## Screening crystals that contain silicon for a target effective electron mass

Calculations with RPBE in SIESTA 5.4.2, done for one candidate at a time, are used to find which of 15 crystals that contain silicon has an effective electron mass of 1.5 mₑ, within 0.1 mₑ. Before these calculations, all structures had been relaxed with PBEsol.

Listed below is the band gap for each candidate, as found in earlier calculations.

```
candidate             band gap (eV)
Si3GeO8 (P3)                    5.0
SnSiO4 (C222_1)                 3.1
Si3GeO8 (C2)                    4.8
Si2GeSnO8 (C2)                  3.5
SiGe3O8 (Immm)                  2.2
Si2Ge3Sn (I-4m2)                0.4
Hf3Si2GeN8 (Pm)                 2.1
Si3SnO8 (P3)                    3.6
Zr3Si2GeN8 (Pm)                 1.7
Li4ZrTiSi2O10 (P4mm)            3.3
Sc2ZnSiO6 (P-6m2)               0.8
CdCu2SiSe4 (I-4)                0.8
Al4SiO8 (C2/m)                  4.7
Zr2HfSiO8 (Pmmm)                1.6
Si9Ge5 (R3m)                    0.5
```

Earlier results for crystals that contain silicon show that those with a larger band gap mostly also have a larger effective electron mass. This guides the choice of candidates.

A first calculation, for Si3SnO8, yields an effective electron mass of 1.0 mₑ.

The next candidate, Si3GeO8 (C2), has a larger band gap (4.8 eV), as the last result was too low. It gives 0.9 mₑ.

The result for Si3GeO8 (C2) moved away from the target, against the rule of thumb, so the band gap is not all that counts. The search continues. For Si3GeO8 (P3), chosen for its larger band gap of 5.0 eV after a result that was too low, the calculation gives 1.5 mₑ.

This is the crystal that was looked for, and the search ends here.